Calculations with PBE in VASP were run for Y2O3 (P-3m1) to find the biaxial strain in the (0001) plane giving a band gap of 4.09 eV, within 0.01 eV. The available settings were -0.5, 0, +0.5 and +1 %, and no runs were made at other values.

The first run, at 0 %, gave 4.15 eV. Because the value was too high and one run could not tell the direction, the next run was placed at +1 %. It gave 4.09 eV. That result was close enough to 4.09 eV, so the search stopped after two runs.